This section searches 13 crystals of space group I-4m2 that contain tellurium for a lattice parameter a of 5.8675 Å within 0.0700 Å. Each candidate is calculated in turn with PBEsol in Quantum ESPRESSO.

For all candidates, the mean atomic mass is known in advance, as the following table shows.

| candidate | mean atomic mass (u) |
|---|---|
| Cd5TeSe2S2 | 91 |
| MgHg2Te3 | 135 |
| Mg5TeSe4 | 57 |
| MgZn2Te3 | 90 |
| ZnHg2Te3 | 142 |
| HgTe | 164 |
| InGeBiTe4 | 130 |
| GeSb2Te4 | 118 |
| Sc2GeTe2Se2 | 82 |
| Zn5Te3Se2 | 87 |
| CdHg4Te5 | 155 |
| RbMnTe2 | 99 |
| SnSb2Te4 | 125 |

Earlier results establish a rule that holds for crystals of space group I-4m2 that contain tellurium: the mean atomic mass and the lattice parameter a mostly rise together. This rule steers the search.

1. For the first candidate, Cd5TeSe2S2, the calculation yields 4.3026 Å.
2. To bring the result up, we take a crystal with a higher mean atomic mass, namely CdHg4Te5 at 155 u. Its result is 4.6319 Å.
3. The result is too low. A higher mean atomic mass points to HgTe, with 164 u, and the calculation gives 5.8727 Å.

With this value within the tolerance, the search has found its crystal after three runs.